## Finding the pressure that gives Al2Ge2Te5 (P-3m1) a chosen lattice parameter a

Our target is a lattice parameter a of 4.0740 Å for Al2Ge2Te5 (P-3m1), with a tolerance of 0.0040 Å. The setting we vary is the pressure, and each run uses rev-vdW-DF2 in VASP 6.6.1. Runs are limited to 0, 1, 2 and 4 GPa, and no other setting can be chosen.

At 0 GPa, the first calculation gives 4.1002 Å.

The next run uses 1 GPa. It was chosen because the value so far is too high and because pressure usually shortens the lattice parameters. The result is 4.0761 Å. Since this is close enough to 4.0740 Å, within the tolerance, no further runs are needed. The search took two runs in total.